**How the share of K replaced by Na changes the density of K2Ag4S3 (C2/m)**

We want the density of K2Ag4S3 (C2/m) to equal 5.24 g/cm³, within 0.02 g/cm³. The setting we vary is the share of K replaced by Na. Each run is an r2SCAN calculation in VASP. Keep in mind that only a few settings are available. They are 0, 25, 50, 75 and 100 %.

Our starting point is 75 %. There the calculation gives 5.12 g/cm³. The result is below the target. We do not yet know the direction to move. We try 100 % and get 5.25 g/cm³. This result is within the tolerance. No more runs are needed.